Using Quantum ESPRESSO with rev-vdW-DF2, we calculate the minimum direct gap of one candidate at a time until one of the 8 crystals that contain nitrogen comes within 0.06 eV of 2.44 eV. The structures used here had already been relaxed with another method, PBE. The mean atomic mass of all candidates is known beforehand and is given in the table.

```
candidate  structure  mean atomic mass (u)
Sc4Ga3BN8         Pm                    32
Ga3AlN4         P3m1                    37
Al3InN4        P-43m                    31
SiGe5N8           Pm                    36
V3Sb3N8           Pm                    45
V3Bi3N8           Pm                    64
SrMg2N2        P-3m1                    33
B2PN            P3m1                    17
```

Among crystals that contain nitrogen, a higher mean atomic mass has mostly gone with a smaller minimum direct gap in earlier results. This tells us where to look first.

1. Our first calculation is for V3Bi3N8, with a result of 0.78 eV.
2. That is too low, so we turn to a crystal with a lower mean atomic mass: Sc4Ga3BN8, with 32 u. It gives 2.27 eV.
3. The linear estimate gives a mean atomic mass of about 28 u. The nearest candidate left is Al3InN4, whose mean atomic mass is 31 u, and its result is 2.43 eV.

This result agrees with 2.44 eV within the tolerance, and the search ends with this crystal after three runs.